# Biaxial strain in the (010) plane as a means of setting the density of Co4Ni2Ru (Cm)

This study seeks the biaxial strain in the (010) plane that brings the density of Co4Ni2Ru (Cm) to 9.42 g/cm³, within 0.02 g/cm³, by means of PET-OMat-S calculations with UPET. Runs could be performed exclusively at -1.6, -0.8, 0, +0.8 and +1.6 %, and no intermediate settings were considered.

At −0.8 %, the first result is 9.62 g/cm³. The current value is too high. As stretching a crystal usually lowers its density, the appropriate next setting is +0.8 %, for which the calculation returned 9.41 g/cm³. The value thus meets the target of 9.42 g/cm³ within the stated tolerance, and the search ends here after two runs.